Searching crystals of space group P-3 for a target volume per atom

The task is to find, among 12 crystals of space group P-3, the one with a volume per atom of 18.15 Å³ within 0.50 Å³. Calculations with PBEsol in VASP 6.6.1 treat the candidates one by one.

For every candidate, the mean atomic mass is already known and appears in the table.

| candidate | mean atomic mass (u) |
|---|---|
| Ba3Si6N2O12 | 34.80 |
| K2ZrSb2S6 | 55.03 |
| K2TeO3 | 42.30 |
| KNa3Te2O6 | 38.27 |
| Rb2Sn2Pb2O7 | 71.90 |
| K2TiSb2S6 | 51.09 |
| CsSbP2O8 | 37.05 |
| K3NaTe2O6 | 40.96 |
| Na2TeO3 | 36.93 |
| Sr3Si6N2O12 | 28.32 |
| K2SnAs2S6 | 49.01 |
| K2HfSb2S6 | 62.96 |

For crystals of space group P-3, earlier results link a higher mean atomic mass to a larger volume per atom in most cases. The choice of the next candidate follows this trend. Rb2Sn2Pb2O7 comes first and gives 21.45 Å³. That is too high, so the next candidate has a lower mean atomic mass: K2HfSb2S6, with a mean atomic mass of 62.96 u. It gives 26.30 Å³. The result for K2HfSb2S6 moves away from the target, against the rule of thumb, so the mean atomic mass does not settle the matter alone. Since the value lies above the target, the search picks K2TeO3, whose mean atomic mass of 42.30 u is lower. It gives 19.88 Å³. A straight line through the last two results reaches the target at a mean atomic mass near 36.73 u. Nearest among those left is Na2TeO3 (36.93 u), with a result of 15.03 Å³. A straight line through the last two results puts the target at a mean atomic mass of about 40.38 u. Among the remaining candidates, K3NaTe2O6 comes nearest (40.96 u) and gives 18.09 Å³. This crystal meets the target of 18.15 Å³, so no further candidate follows.